At which biaxial strain in the (0001) plane does the density of SnPbSeS (R3m) reach 6.60 g/cm³, within 0.01 g/cm³? We answer this with PET-MAD-S 1.6 calculations in UPET. The available settings are -1.6, -0.8, 0, +0.8 and +1.6 %, and no others can be used for a run.

We begin with 0 %, which gives 6.69 g/cm³. At this point the value is too high. Recall that stretching a crystal usually lowers its density. Following this, we move to +1.6 %, which gives 6.60 g/cm³. That is within the tolerance, and the search ends here.